This section determines the biaxial strain in the (001) plane at which the mean nearest-neighbour distance of CsW2O6 (Fd-3m) reaches 2.087 Å, within 0.001 Å. The question is answered by calculations with PBE in VASP. Calculations can be performed only at the following settings: -1, 0, +1 and +2 %.

The starting point is 0 %, which gives 2.098 Å. The result so far is too high. The relation that stretching a crystal usually moves its atoms apart determines the side on which the search continues, and the calculation at −1 % yields 2.086 Å. This value lies within the tolerance, and the search concludes.